The question here is at which biaxial strain in the (001) plane the volume per atom of LaC2 (I4/mmm) reaches 16.768 Å³, within 0.060 Å³. I answered it with r2SCAN+SOC calculations in the unnamed code. We were limited to runs at -1.2, 0, +1.2 and +2.4 %.

The search begins at 0 %. Here the result is 17.128 Å³. So far the result is too high. Since stretching a crystal usually gives it more volume, the next setting should be −1.2 %. The run with −1.2 % gives 16.751 Å³. The result matches 16.768 Å³ within the tolerance. So the search stops after two runs. Interpolation between the runs suggests that 16.768 Å³ is reached exactly at about −1.15 %.